Searching crystals of space group P1 that contain silicon for a target shear modulus

Which of 12 crystals of space group P1 that contain silicon reaches a shear modulus of 60.48 GPa, to within 3.00 GPa? Candidates are calculated in turn with PET-OMat-S in UPET 0.3.1.

The table below lists the volume per atom of every candidate, taken from earlier calculations.

```
candidate,volume per atom (Å³)
Zn4SiGe2SnN8,11.95
ZrHfNbNiSi4,15.74
Si6Ge3Sn2C,21.10
SiSnC8,8.31
Co2NiPdSi4,11.86
Si3GeSnC,19.09
Mg3CdSi2Ge2N8,11.81
Si6GeSn2C3,17.73
Si10GeSn8C,24.62
Si8Ge3Sn,22.23
Si10GeSnC8,12.87
MgZnSiGeN4,11.29
```

The choice is guided by earlier results for crystals of space group P1 that contain silicon: in these, a larger volume per atom mostly comes with a lower shear modulus.

The search opens with Si6GeSn2C3, at 44.55 GPa.

The value is too low, which points to a smaller volume per atom. The next candidate, ZrHfNbNiSi4 at 15.74 Å³, gives 58.62 GPa.

This crystal is the one sought, which ends the search after two runs.